Goal: find the pressure at which Li4GeCO6 (C2) has a lattice parameter c of 5.48 Å, within 0.03 Å. We use SevenNet-l3i5 calculations in SevenNet 0.13.0. The data set covers 0, 4, 8, 12 and 16 GPa and no other settings.

The first run, at 0 GPa, gives 5.82 Å.

Because pressure usually shortens the lattice parameters, a value that is too high calls for a move to 8 GPa. The run with 8 GPa gives 5.47 Å.

This is close enough to 5.48 Å. The search is complete.

The runs can be interpolated. This puts exactly 5.48 Å at about 7.77 GPa.